### Locating the strain along [1-100] under uniaxial stress at which MgZn3Cd2Se6 (P31m) reached the desired volume per atom

We sought the strain along [1-100] under uniaxial stress at which MgZn3Cd2Se6 (P31m) had a volume per atom of 23.83 Å³, within 0.01 Å³, and answered the question with LDA in the unnamed code. Only the settings -1.2, 0, +1.2 and +2.4 % were open to calculation.

Starting at 0 %, the calculation gave 23.94 Å³. So far the result had been too high. It is known that stretching a crystal usually gives it more volume. The search therefore moved to -1.2 %, and this gave 23.83 Å³. This result met the target of 23.83 Å³ within the tolerance, which ended the search after two runs.